Task: among 10 crystals of space group P4bm, find one with a volume per atom of 14.1 Å³ ± 0.2 Å³. Each candidate is calculated separately with PBE+U in VASP.

Already available for every candidate is its mean atomic mass:

<table>
<tr><th>candidate</th><th>mean atomic mass (u)</th></tr>
<tr><td>Na2V3O8</td><td>25.1</td></tr>
<tr><td>Ca2VSi2O8</td><td>24.3</td></tr>
<tr><td>K2V3O8</td><td>27.6</td></tr>
<tr><td>Rb2V3O8</td><td>34.8</td></tr>
<tr><td>Li2MnN2O8</td><td>17.3</td></tr>
<tr><td>Na2MnP2O8</td><td>22.4</td></tr>
<tr><td>Sr2VGe2O8</td><td>38.4</td></tr>
<tr><td>Cr3Hg2O8</td><td>52.7</td></tr>
<tr><td>Sr2MnGe2O8</td><td>38.7</td></tr>
<tr><td>Ba2VGe2O8</td><td>46.1</td></tr>
</table>

Earlier results for crystals of space group P4bm show that those with a higher mean atomic mass mostly have a larger volume per atom. This guides the choice of candidates. Starting with K2V3O8, the volume per atom comes out at 17.2 Å³. Since that is too high, Li2MnN2O8, with a lower mean atomic mass of 17.3 u, is next. Result: 11.3 Å³. From the last two results, a linear estimate puts the target near a mean atomic mass of 22.2 u. The next candidate is therefore Na2MnP2O8, with 22.4 u. It gives 13.2 Å³. A straight line through the last two results puts the target at a mean atomic mass of about 24.8 u. Nearest among the rest is Na2V3O8 (25.1 u), which gives 15.9 Å³. A straight line through the last two results gives a target mean atomic mass of about 23.3 u. Ca2VSi2O8, at 24.3 u, is the closest one left and yields 13.5 Å³. Outcome after five runs: no hit. The expected range for the mean atomic mass is 24.3 u to 25.1 u, and no candidate left untried lies in it. The value for Ca2VSi2O8 came closest, at 13.5 Å³.